The task is to find, among 11 point defects in crystals that contain zirconium, a crystal with a substitution energy of 3.06 eV, to within 0.20 eV, calculating one candidate at a time with HSE06 in the unnamed code.

Here is the distance to the site's neighbours for each candidate, taken from earlier calculations:

```
candidate,crystal structure,defect,mean distance to neighbours (Å)
Zr5Ge3,P6_3/mcm,"Hf-doped, cell of 32 atoms",3.2471
ZrHfSn,P-62m,"Nb-doped, cell of 27 atoms",2.8085
Zr3Ti3SiGe2,P-62m,"Sb-doped, cell of 54 atoms",2.8700
Zr4O,R-3,"C-doped, cell of 30 atoms",2.2604
Sc9ZrIn2,P4/mmm,"Hf-doped, cell of 24 atoms",3.2069
ZrNi2Si2,I4/mmm,"Ta-doped, cell of 25 atoms",2.9445
Zr2S,CdI2 type,"Te-doped, cell of 27 atoms",2.7406
Zr5Si3,P6_3/mcm,"Ta-doped, cell of 32 atoms",2.7652
ZrO2,P2_1/c,"Au-doped, cell of 24 atoms",2.2156
YZrN2,R-3m,"Hf-doped, cell of 28 atoms",2.2656
ScZr3Co8,R3m,"Lu-doped, cell of 48 atoms",2.8826
```

So, going by earlier results for point defects in crystals that contain zirconium, a larger distance to the site's neighbours mostly means a lower substitution energy, and that is how the candidate is chosen.

First up is Hf-doped Sc9ZrIn2, which gives -0.01 eV. The value is too low. The next choice is therefore Ta-doped ZrNi2Si2, which has a smaller distance to the site's neighbours of 2.9445 Å, and its result is 1.62 eV. Following a straight line through the last two results lands at a distance to the site's neighbours near 2.7127 Å. Te-doped Zr2S, at 2.7406 Å, is the nearest remaining match, and it gives 3.08 eV. So this is the crystal we were looking for.